Target: a band gap of 0.744 eV for Al7Ga2As6P3 (Cm), within 0.030 eV. Setting varied: strain along [100] under uniaxial stress. Method: LDA in GPAW. The crystal structures were relaxed with PBEsol before these calculations. Values are available at -4.5, -3, -1.5 and 0 %. Other settings have no entries.

First run: at 0 %, 1.302 eV. At the end setting of the first run, the value was too high. So the search can only move one way. −1.5 % comes next, with a result of 1.135 eV. The last two runs give a linear estimate of about −5.0 %. The next run is at −4.5 %, the nearest available setting. It gives 0.764 eV. This is within the tolerance. The search ends here.